The question here is at which biaxial strain in the (100) plane the density of TiGeO4 (Cmmm) reaches 5.01 g/cm³, within 0.01 g/cm³. It is answered with rigid-ion Morse calculations in LAMMPS 22 Jul 2025. For this question the available runs cover -2, -1, 0, +1 and +2 % only.

At 0 %, the starting point, the calculation yields 5.14 g/cm³. Given that stretching a crystal usually lowers its density, a result that is too high calls for a move toward +2 %. The run there gives 5.00 g/cm³. The search ends here, since 5.00 g/cm³ at +2 % is within the tolerance. It took two runs.